### Hf (hcp): c-axis product of resistivity and mean free path against pressure

For Hf (hcp), the c-axis product of resistivity and mean free path is to be brought to 11.01 ×10⁻¹⁶ Ω m² within 0.01 ×10⁻¹⁶ Ω m² by choosing the pressure. Runs use PBEsol in the unnamed code. Runs are possible only at 0, 1, 2 and 4 GPa.

The first run, at 0 GPa, gives 11.28 ×10⁻¹⁶ Ω m².

1 GPa comes next and gives 11.19 ×10⁻¹⁶ Ω m². The opening run, made at the end of the range, came out too high, which left only one direction to search.

The step was in the right direction but fell short. A run at 4 GPa gives 11.01 ×10⁻¹⁶ Ω m².

The result is within the tolerance. The search is complete after three runs.